### Finding the biaxial strain in the (001) plane that gives Cu2AgAu3Sn2 (Pm) a desired mean nearest-neighbour distance

Here the question is at which biaxial strain in the (001) plane the mean nearest-neighbour distance of Cu2AgAu3Sn2 (Pm) comes to 2.7301 Å (within 0.0020 Å). Calculations with PBE in VASP 6.6.1 provide the answer. Runs are available at -3, -1.5, 0, +1.5 and +3 % and at no other settings.

At 0 %, the starting point, the result is 2.7181 Å. The value so far is too low. Since stretching a crystal usually moves its atoms apart, the next run moved to +3 %, which gave 2.7313 Å. The value 2.7313 Å at +3 % is close enough to 2.7301 Å, which completes the search in two runs.